For WS2 (single layer), the biaxial strain in its plane was sought at which the calculated electron affinity equals 4.11 eV within 0.02 eV. All runs used HSE06 in Quantum ESPRESSO 7.5. Before these calculations, the structures had been relaxed with r2SCAN. Only the settings -1, -0.5, 0, +0.5 and +1 % were accessible in the calculations.

The search begins at -1 %, where the result is 3.81 eV. At the outermost setting the value already fell short of the target, which leaves settings on one side only. Of these, -0.5 % is run next, with a result of 3.91 eV. A straight line through the last two runs reaches the target at about +0.50 %. The nearest available setting is +0.5 %, which gives 4.11 eV. That is close enough to 4.11 eV, and the search concludes after three runs.